Which of 17 films with (010) faces has a band gap of 2.01 eV, to within 0.09 eV? The band gap is calculated for one candidate after another with PBEsol in GPAW.

From earlier calculations, mean nearest-neighbour distance is already known for each candidate:

| candidate | crystal structure | film | mean nearest-neighbour distance (Å) |
|---|---|---|---|
| Bi4Te3S3(010) | Cm | 8.4 Å | 2.7023 |
| TaWSi2Ge2(010) | Amm2 | 9.3 Å | 2.5929 |
| Ge5Te4S(010) | Cm | 8.2 Å | 2.6746 |
| ZnCd3Se2S2(010) | Cm | 4.1 Å | 2.3811 |
| TaWSi3Ge(010) | Amm2 | 6.9 Å | 2.5743 |
| BaGa2As2(010) | P2_1/c | 9.9 Å | 2.5742 |
| KCSN(010) | Pbcm | 6.6 Å | 1.6848 |
| Al5As3P2(010) | Cm | 4.0 Å | 2.3390 |
| Ge2SnTe3(010) | Cm | 6.4 Å | 2.7224 |
| Li3AuS2(010) | Ibam | 5.6 Å | 2.3805 |
| In2BiSb(010) | P2_1/m | 7.2 Å | 3.0919 |
| GeSnO4(010) | Cmmm | 6.6 Å | 1.9283 |
| Al5InN6(010) | C2/m | 8.9 Å | 1.9643 |
| Ba2LaNbO6(010) | C2/m | 9.1 Å | 2.1483 |
| FeSiGe(010) | Ima2 | 8.5 Å | 2.3500 |
| PdSeS(010) | P2_12_12_1 | 5.8 Å | 2.2722 |
| Sr3P4(010) | Fdd2 | 8.6 Å | 2.5720 |

For films with (010) faces, earlier results indicate that band gap mostly falls where mean nearest-neighbour distance is larger. The search uses this to pick candidates.

For the first candidate, Ge5Te4S(010), the band gap comes out at 0.58 eV. Too low. Next is Al5As3P2(010), whose mean nearest-neighbour distance of 2.3390 Å is smaller, with a result of 1.98 eV. Being within the tolerance, this crystal concludes the search.